# Crystals that contain sulfur with a specified effective hole mass

The task is to find, among 13 crystals that contain sulfur, one with an effective hole mass within 0.020 mₑ of 0.764 mₑ. Each candidate requires a separate TASK calculation in GPAW 26.7.0. Before the calculations reported here, each structure was relaxed using PBEsol.

The minimum direct gap of each candidate is known from earlier calculations and is listed below.

\begin{tabular}{lrr}
\hline
candidate & structure & minimum direct gap (eV) \\
\hline
Cd2HgSeS2 & Imm2 & 1.53 \\
BeCd2SeS2 & Imm2 & 3.10 \\
Cd4TeSe2S & P3m1 & 1.39 \\
CdS & wurtzite & 2.72 \\
Pb2SeS & P3m1 & 2.18 \\
AgHS & Pmc2\_1 & 2.48 \\
MgCd2SeS2 & Imm2 & 3.24 \\
LiHS & Pmc2\_1 & 4.95 \\
ZnHgS2 & P3m1 & 1.68 \\
Cd6SeS5 & P3m1 & 2.23 \\
KInS2 & R-3m & 3.57 \\
Cu2HgSiTe3S & Cm & 0.71 \\
MgCdSeS & P3m1 & 3.35 \\
\hline
\end{tabular}

The choice is guided by earlier results for crystals that contain sulfur, in which a larger minimum direct gap was mostly accompanied by a larger effective hole mass.

The first candidate is MgCd2SeS2, with an effective hole mass of 0.545 mₑ. Since the value lies below the target, LiHS is chosen for its larger minimum direct gap of 4.95 eV. It yields 1.159 mₑ. A straight line through the last two results puts the target at a minimum direct gap of about 3.85 eV. Of the crystals left, KInS2 comes nearest, with 3.57 eV, and gives 0.755 mₑ. This crystal is the one sought, and the search ends after three runs.